### Screening point defects in crystals that contain magnesium for a wanted defect formation energy

Among 10 point defects in crystals that contain magnesium, the goal is a defect formation energy of 4.42 eV, within 0.20 eV. Candidates are calculated individually with MACE-MPA-0 using MACE. The table below lists the outward shift of the neighbours of each candidate, as known from earlier calculations.

| candidate | crystal structure | defect | mean outward shift of neighbours (Å) |
|---|---|---|---|
| MgZn4Te5 | R3m | Te vacancy (site 4 of 5), cell of 29 atoms | 0.043 |
| MgZn4O5 | Cm | Zn vacancy (site 3 of 4), cell of 29 atoms | 0.202 |
| Mg3ZnO4 | Pm | Zn-on-Mg antisite (site 2 of 3), cell of 32 atoms | 0.020 |
| MgSi2 | R-3m | Mg vacancy, cell of 47 atoms | −0.016 |
| MgZn3S4 | P3m1 | S vacancy (site 1 of 4), cell of 31 atoms | −0.192 |
| Mg2ZnCdS4 | R3m | Mg-on-Zn antisite, cell of 32 atoms | 0.062 |
| SrMg2FeH8 | P-3m1 | H vacancy (next to 1 Fe), cell of 35 atoms | 0.040 |
| CaMgC2O6 | R-3 | Mg vacancy, cell of 39 atoms | 0.176 |
| MgCuP | Pnma | Cu vacancy, cell of 23 atoms | −0.037 |
| MgZn3O4 | P3m1 | Zn vacancy (site 1 of 3), cell of 31 atoms | 0.156 |

Among point defects in crystals that contain magnesium, the earlier results show a trend: a larger outward shift of the neighbours mostly comes with a higher defect formation energy. This tells us where to look. For the first calculation I took the Mg vacancy in CaMgC2O6. The result is 7.99 eV. Too high, so the next choice is the Zn-on-Mg antisite in Mg3ZnO4, whose outward shift of the neighbours is smaller at 0.020 Å. The result is 2.38 eV. Drawing a straight line through the last two points, the target corresponds to an outward shift of the neighbours near 0.077 Å. The nearest remaining crystal is the Mg-on-Zn antisite in Mg2ZnCdS4 (0.062 Å), which gives −1.32 eV. The Mg-on-Zn antisite in Mg2ZnCdS4 does not follow the rule of thumb: its result is further from the target. So other factors besides the outward shift of the neighbours play a role. Since the result is too low, I moved to a crystal with a larger outward shift of the neighbours, namely the Zn vacancy in MgZn3O4 (0.156 Å), which gives 4.43 eV. With this result the crystal counts as a match for 4.42 eV, and no further candidates need to be checked.